Search among 11 films that contain aluminium for an ionisation energy of 5.559 eV within 0.030 eV, calculating one candidate at a time with LDA in GPAW 26.7.0. The table gives the mean nearest-neighbour distance of each candidate, taken from earlier calculations.

```
candidate         crystal structure                    film  mean nearest-neighbour distance (Å)
Al2PN(11-20)                   P3m1                   5.2 Å                                1.954
AlIn3As4(010)                    Cm                  10.5 Å                                2.513
Al3As2P(100)                  I-4m2                   3.9 Å                                2.334
AlIn2SbAs2(100)                Imm2                   6.4 Å                                2.562
GaAlP2(100)                  Pmn2_1                   3.8 Å                                2.284
AlGa2In2As5(010)                 Cm                   8.2 Å                                2.460
Al2In2As3P(010)                  Cm                   8.2 Å                                2.431
Al2GaAsP2(11-20)               P3m1                   7.8 Å                                2.343
NaAlSi(100)                       –  8 Å, Al at the surface                                2.656
Al2InSb3(11-20)                P3m1                   4.4 Å                                2.623
AlGa4As5(010)                    Cm                   6.0 Å                                2.430
```

Among films that contain aluminium, a larger mean nearest-neighbour distance has mostly gone with a lower ionisation energy in earlier results. The choice follows this. Start with Al3As2P(100). Its ionisation energy is 5.869 eV. This is too high, so a crystal with a larger mean nearest-neighbour distance is taken next: AlGa4As5(010), whose mean nearest-neighbour distance is 2.430 Å. It gives 5.275 eV. The last two results, joined by a straight line, reach the target at a mean nearest-neighbour distance of approximately 2.384 Å. The next candidate is therefore Al2GaAsP2(11-20) (2.343 Å), giving 5.672 eV. The search stops here. Judging by the results so far and the rule that guided the search, the wanted crystal has a mean nearest-neighbour distance between 2.343 Å and 2.430 Å. None of the candidates not yet tried is in that range. The closest so far is Al2GaAsP2(11-20), with 5.672 eV.